Finding a crystal with a target Debye temperature among crystals with the fluorite structure

Among 9 crystals with the fluorite structure, the goal is a Debye temperature of 499 K, within 10 K. Candidates are calculated individually with PET-MAD-S 1.6 using UPET 0.3.1.

From earlier calculations, the volume per atom of each candidate is already known:

```json
[
  {"candidate": "CoSi2", "volume per atom (Å³)": 12.47},
  {"candidate": "SrCl2", "volume per atom (Å³)": 28.44},
  {"candidate": "SbO2", "volume per atom (Å³)": 12.24},
  {"candidate": "BaCl2", "volume per atom (Å³)": 32.95},
  {"candidate": "SnH2", "volume per atom (Å³)": 12.69},
  {"candidate": "BaI2", "volume per atom (Å³)": 47.59},
  {"candidate": "BaF2", "volume per atom (Å³)": 19.76},
  {"candidate": "BaBr2", "volume per atom (Å³)": 38.36},
  {"candidate": "LaH2", "volume per atom (Å³)": 15.22}
]
```

Earlier results for crystals with the fluorite structure suggest that a larger volume per atom usually goes with a lower Debye temperature, and we use that to guide the choice.

The first candidate, SrCl2, gives 240 K.

This is too low. Going to a smaller volume per atom leads to SbO2, at 12.24 Å³, which gives 512 K.

Fitting a straight line to the last two results suggests a volume per atom of about 13.01 Å³. Among the remaining candidates, SnH2 (12.69 Å³) is nearest, and it gives 212 K.

That is too low, so the next candidate should have a smaller volume per atom: CoSi2, with 12.47 Å³. It gives 502 K.

That is within tolerance, so this crystal is the answer to the search.